Our task is to find the share of Al replaced by Ga at which AlBPN (P3m1) has a lattice parameter a of 3.24 Å, within 0.01 Å. Calculations with revPBE, run in GPAW, will answer it. Only the settings 0, 33.3, 66.7 and 100 % are open to calculation, and no values in between can be tried.

We begin at 66.7 % and obtain 3.22 Å.

We are below the target, and one run cannot show the way. A second run, at 0 %, gives 3.19 Å.

That step moved us away from the target. We therefore try 100 %, on the other side, and obtain 3.24 Å.

The search is finished, since this value is close enough to 3.24 Å. It took three runs.